Finding the biaxial strain in the (0001) plane that gives In2O3 (R-3c) a target mean nearest-neighbour distance

Runs with PBEsol in SIESTA 5.4.2 are used to find the biaxial strain in the (0001) plane at which the mean nearest-neighbour distance of In2O3 (R-3c) equals 2.1666 Å within 0.0030 Å. Calculations are available only at the following settings: 0, +1.2, +2.4 and +3.6 %.

Starting at +1.2 %, the run gives 2.1587 Å.

So far the result is too low. It is known that stretching a crystal usually moves its atoms apart. The search therefore continues with +2.4 % and obtains 2.1719 Å. No setting meets the tolerance. The target of 2.1666 Å lies between the results for the neighbouring settings +1.2 % and +2.4 %, but neither is close enough. The nearer one is +2.4 %, with 2.1719 Å. A straight line between the two results reaches the target at about +1.9 %.